# Finding the biaxial strain in the (010) plane that gives BaTeSe (Fmmm) the wanted volume per atom

For BaTeSe (Fmmm), we search for the biaxial strain in the (010) plane that gives a volume per atom of 35.0 Å³, with a tolerance of 0.1 Å³. The calculations use PBEsol in VASP. Runs can only be done at the following settings: -1, -0.5, 0, +0.5 and +1 %.

The first run, at 0 %, gives 34.4 Å³.

We know that stretching a crystal usually gives it more volume. With the current value too low, that points towards +1 %, and the run there gives 35.0 Å³. This is within the tolerance of the target, so the search stops here.